Which of 9 crystals with the Heusler structure has a lattice parameter a of 5.90 Å, within 0.03 Å? We calculated the lattice parameter a with AM05 in Quantum ESPRESSO, one candidate at a time. The following table gives the known mean atomic mass of each candidate.

| candidate | mean atomic mass (u) |
|---|---|
| CuRh2Sn | 97 |
| CaCdAu2 | 137 |
| Li2InPb | 84 |
| CaCdPd2 | 91 |
| NbMn2Al | 57 |
| NbAlW2 | 122 |
| Li2InSn | 62 |
| YInAu2 | 149 |
| CaCdPt2 | 136 |

Among crystals with the Heusler structure, a higher mean atomic mass has mostly been found together with a larger lattice parameter a in earlier results, and the selection of candidates was guided accordingly.

The calculation for CaCdPd2, taken first, gives 6.65 Å.

As the result exceeds the target, we turned to a crystal with a lower mean atomic mass, namely NbMn2Al (57 u), which yields 5.92 Å.

With the tolerance met, this crystal is identified as the one sought.